At which biaxial strain in the (001) plane does the band gap of GaN (rock salt) reach 0.34 eV, within 0.01 eV? We answer this with PBE calculations in VASP 6.6.1. Runs are possible only at -4.5, -3, -1.5 and 0 %.

First run: 0 %, giving 0.38 eV.
The first run used a setting at one end of the range. Its result was too high. Only settings on one side remain, so the next run uses -3 %. It gives 0.30 eV.
From a straight line through the last two points, the target lies at about -1.5 %. The run at -1.5 % gives 0.34 eV.
This lies within the tolerance. The search stops here, after three runs.